### Screening crystals of space group F-43m for a chosen elastic constant C44

The aim was to find, among 10 crystals of space group F-43m, one whose elastic constant C44 is 58.9 GPa to within 4.0 GPa. I used MACE-MPA-0 in MACE and calculated one candidate at a time.

Values of the volume per atom from earlier calculations are available for all candidates. They are listed here.

```
candidate    volume per atom (Å³)
TiAl4W                       15.1
Ta4InTe4Se4                  26.8
AgPd2Sn                      17.4
ScTaZnRe                     16.4
AlAgRhRu                     14.9
BaHfAl4                      20.7
Nb2AlCo                      15.4
Ta4AlTe4Se4                  25.8
Si7SnC8                      11.2
MnCoIrSi                     12.5
```

For crystals of space group F-43m, earlier results indicate that a larger volume per atom mostly goes with a smaller value of elastic constant C44, and I chose the candidates with this in mind. My first calculation was for MnCoIrSi. The result is 113.8 GPa. Too high, so I looked for a larger volume per atom and took AgPd2Sn (17.4 Å³). The result is 57.2 GPa. So this is the crystal that the search was meant to find, reached after two runs.